The aim of this search is to find the biaxial strain in the (010) plane at which the in-plane stress of In4AsN3 (Amm2) reaches 1.53 GPa, within 0.30 GPa. The question is answered with PBE calculations in Quantum ESPRESSO. Runs can be carried out only at -2, -1, +1 and +2 %, so the answer has to be found among these settings.

At −1 %, the first run gives a value of −1.48 GPa. So far the value is too low. Since more stretching needs more tensile stress, the next setting should lie on the side that corrects this, and +2 % was chosen. It gave 2.97 GPa. The last two runs define a straight line that crosses the target at about +1.0 %. Of the available settings, +1 % is closest, and it yields 1.50 GPa. This is close enough to the target to end the search, which took three runs in total.

All runs described in this section appear in the following table, listed in the sequence in which they were made.

\begin{tabular}{lr}
\hline
strain (\%) & in-plane stress (GPa) \\
\hline
-1 & -1.48 \\
2 & 2.97 \\
1 & 1.50 \\
\hline
\end{tabular}